Uniaxial stress of PdPt3Si2Ge2 (Pm) as a function of strain along [100] under uniaxial stress

For PdPt3Si2Ge2 (Pm), the strain along [100] under uniaxial stress is varied until the calculated uniaxial stress equals 0.80 GPa within 0.20 GPa. All runs use PET-OMAD-S in UPET. Calculations are available only at the following settings: -1.6, -0.8, +0.8 and +1.6 %.

A first calculation at -1.6 % yields -1.78 GPa.

With the result too low, the next setting is chosen on the side indicated by physics: more stretching needs more tensile stress. The run at +0.8 % returns 0.94 GPa.

This meets the tolerance, and the search is complete after two runs.